For LiAlO2 (R-3m), the aim is to locate the share of Al replaced by Ga at which the maximum zone-centre vibration frequency equals 680 cm⁻¹ within 10 cm⁻¹. The runs below were done with PBEsol in VASP. Calculations for this entry are available only at 0, 33.3, 66.7 and 100 %.

At 33.3 %, the starting point, the calculation yields 660 cm⁻¹. This is too low, and since a single run does not show which way to go, a second one is made at 0 %, giving 714 cm⁻¹. The search ends without a setting inside the tolerance. The target of 680 cm⁻¹ lies between the results for 0 % and 33.3 %, which are neighbours among the available settings, but both miss it. The closest is 33.3 %, with 660 cm⁻¹. Interpolating linearly between them places the target at roughly 21 %.